For FeNiPt (P3m1), we look for the biaxial strain in the (0001) plane at which the density equals 13.03 g/cm³ within a tolerance of 0.01 g/cm³. The answer is found by running MACE-MPA-0 calculations in MACE 0.3.16 at several settings. Runs can be carried out at -1.5, -1, -0.5 and 0 % and at no other settings.

The initial run is made at -1.5 % and gives 13.18 g/cm³. The result up to here was too high. Given that stretching a crystal usually lowers its density, the appropriate next setting was -0.5 %, and it gave 13.02 g/cm³. At -0.5 % the calculation gives 13.02 g/cm³, close enough to 13.03 g/cm³, and the search ends after two runs.